The ionisation energy of films with (001) faces: looking for a target value

Out of 13 films with (001) faces, I looked for one with an ionisation energy of 4.74 eV, within 0.10 eV. Each candidate was calculated in turn using SCAN in VASP 6.6.1. Prior to the calculations reported here, each structure was relaxed with PBE.

The table below lists the band gap of each candidate, taken from earlier calculations.

| candidate | crystal structure | film | band gap (eV) |
|---|---|---|---|
| Si2Ge3O10(001) | – | 7 Å, Si at the surface | 0.98 |
| Hf2Ge3O10(001) | – | 7 Å, Hf at the surface | 1.87 |
| ZrHfO4(001) | P2_1/c | 10.8 Å | 4.03 |
| TiO2(001) | Pbcn | 7.4 Å | 2.48 |
| ZnAs(001) | Pbca | 11.5 Å | 0.80 |
| TlI(001) | rock salt | 10.7 Å | 2.71 |
| Si5S2O8(001) | – | 9 Å, S at the surface | 3.26 |
| Ti2Ge3O10(001) | – | 7 Å, Ti at the surface | 1.95 |
| GeO2(001) | P4_12_12 | 5.5 Å | 2.29 |
| Cd2P3Cl(001) | C2/c | 11.3 Å | 0.23 |
| Si5Te2O8(001) | – | 9 Å, Te at the surface | 1.85 |
| Ga2Ge2O7(001) | C2/c | 4.6 Å | 3.13 |
| SiGeO4(001) | P2_1/c | 7.1 Å | 3.57 |

Among films with (001) faces, previous results show that the ionisation energy is mostly higher where the band gap is larger, so the choice was guided by the band gap. For the first candidate, Hf2Ge3O10(001), the ionisation energy is 4.11 eV. The result falls short of the target, so TiO2(001) was chosen for its larger band gap (2.48 eV). It gives 6.98 eV. A linear estimate based on the last two results suggests a band gap of about 2.00 eV. Of the remaining crystals, Ti2Ge3O10(001) (1.95 eV) lies nearest to this, and its result is 5.76 eV. The search therefore ended without a match. On the basis of the results so far and the rule guiding the search, the crystal being sought should have a band gap between 1.87 eV and 1.95 eV, yet none of the untried candidates falls within that range. The closest result was that of Hf2Ge3O10(001), at 4.11 eV.